# Tuning the Poisson's ratio of AlBP2 (P-4m2) by strain along [100] under uniaxial stress

To pin down the strain along [100] under uniaxial stress at which AlBP2 (P-4m2) had a Poisson's ratio of 0.234, within 0.001, a series of PBEsol runs was made in Quantum ESPRESSO 7.5. Only a fixed set of settings was available for the simulations: -2, -1, 0, +1 and +2 %.

The initial run was made at +1 % and gave 0.229.

The value was below the target, but one run gave no direction, so the next was made at −1 %, giving 0.238.

The last two runs, joined by a straight line, pointed to roughly −0.1 %. At 0 %, the closest setting on offer, the result was 0.234.

The search stopped at 0 %, where the value of 0.234 met the target. It had taken three runs.